I searched 12 crystals that contain arsenic for a maximum zone-centre phonon frequency without LO shift of 243.7 cm⁻¹, allowing 20.0 cm⁻¹ either way, calculating one candidate at a time with PET-OMAD-S in UPET.

The mean atomic mass of each candidate was already known. I list it below.

| candidate | structure | mean atomic mass (u) |
|---|---|---|
| Mg4AgAs3 | P-6m2 | 54 |
| AlSbAsP | P3m1 | 64 |
| Zn2Hg2As2BrCl | P3m1 | 100 |
| BSi2As | I-42d | 35 |
| AlIn6As2P5 | I4mm | 73 |
| B2SbAs | R3m | 55 |
| Na3As2PCl2 | Fmm2 | 40 |
| Al2Ga5As4P3 | R3m | 57 |
| AlGa2Sb2As | P3m1 | 81 |
| Al4SbAs2P | P-42m | 51 |
| Ga4SbAsP2 | I-42m | 67 |
| TaNb3Bi2As2 | Cm | 128 |

Earlier results show that, among crystals that contain arsenic, a higher mean atomic mass mostly goes with a lower maximum zone-centre phonon frequency without LO shift. This guided which candidate I tried next.

1. The first candidate was Al2Ga5As4P3. Its maximum zone-centre phonon frequency without LO shift came out as 430.0 cm⁻¹.
2. The result was above the target, so the next run was AlGa2Sb2As, with its higher mean atomic mass of 81 u. It gave 351.1 cm⁻¹.
3. That is too high, so I moved to a crystal with a higher mean atomic mass: Zn2Hg2As2BrCl, at 100 u. It gave 253.9 cm⁻¹.

With this result within the tolerance, the search is over after three runs, and this is the crystal I was after.